Task: find the share of Al replaced by Zn at which the lattice parameter a of Al2Cu (CdI2 type) reaches 2.7950 Å within 0.0020 Å, using r2SCAN calculations in GPAW. Runs are possible only at 0, 5.56, 12.5 and 25 %.

Start at 0 %, which gives 2.8311 Å.

With the extreme setting the value is too high, which leaves settings on one side only. 5.56 % comes next and gives 2.8279 Å.

Still short of the target, so the next run goes further, to 25 %, and gives 2.7938 Å.

The answer is 25 %, where the value is 2.7938 Å, found in three runs.

Interpolated, the value 2.7950 Å itself lies at about 24.32 %.